The task: find the biaxial strain in the (001) plane at which the band gap of Sr2TiO4 (I4/mmm) comes to 1.994 eV, within 0.010 eV. The runs use WC in SIESTA 5.4.2. The choice of settings is fixed. Calculations can be done at -3, -2, -1 and 0 %, and at no other values.

The first run, at −3 %, gives 2.146 eV. Because the first run sat at the end of the range and came out too high, only one side can be searched. −1 % is tried next. It yields 2.025 eV. The change helped, but the target is not reached yet. Next is 0 %, further along. It gives 1.961 eV. Between −1 % and 0 % lies the target, 1.994 eV. These two settings are neighbours. Yet neither result is within the tolerance. The nearer one is −1 %, giving 2.025 eV. Drawing a straight line between them, the target is reached at about −0.5 %.